Target minimum direct gap among crystals that contain zinc

To identify which of 12 crystals that contain zinc has a minimum direct gap of 4.5 eV, within 0.1 eV, candidates are calculated singly with HSE06@PBE in GPAW 26.7.0. The calculations used structures previously relaxed with PBEsol.

The mean atomic mass of each candidate is already known and is listed below.

```
candidate    structure  mean atomic mass (u)
Zn3HgTe4          Amm2                113.39
Zr2ZnPbS6         Pmm2                 64.74
Mg3Zn3W2N8          Pm                 46.80
MgZn3Te4          P3m1                 91.36
NaZnHBr2          Pmmm                 49.84
Zn2HgTe2Se       I-4m2                110.92
ZnBeTeS             Cm                 58.51
MgZnO2            Pmmn                 30.42
ZnAl2Te2Se2         C2                 76.07
Zn3CdSO3            Pm                 48.58
ZnCdHgS3          P3m1                 79.09
ZnCdGePbO6          R3                 55.36
```

In earlier results for crystals that contain zinc, the minimum direct gap is mostly smaller when the mean atomic mass is higher. This relation is used to select the next candidate.

The search starts with ZnAl2Te2Se2, which gives 2.2 eV.

With the result too low, the search turns to a lower mean atomic mass. Mg3Zn3W2N8, with 46.80 u, gives 4.5 eV.

This lies inside the tolerance, which identifies this crystal as the one sought.